Finding the pressure that gives CoNi3Si4 (Pm) a target volume per atom

The target here is a volume per atom of 11.59 Å³ for CoNi3Si4 (Pm), accepted within 0.04 Å³. Runs at different values of the pressure are calculated with PBE in VASP 6.6.1 until one meets it. The set of settings for which runs can be carried out is fixed to 0, 4, 8 and 12 GPa.

The first run, at 0 GPa, gives 12.10 Å³.
The current result is too high. Since pressure lowers the volume per atom, the next setting is chosen on the side that corrects this, which is 8 GPa. It gives 11.59 Å³.
This value matches 11.59 Å³ within the tolerance, which ends the search.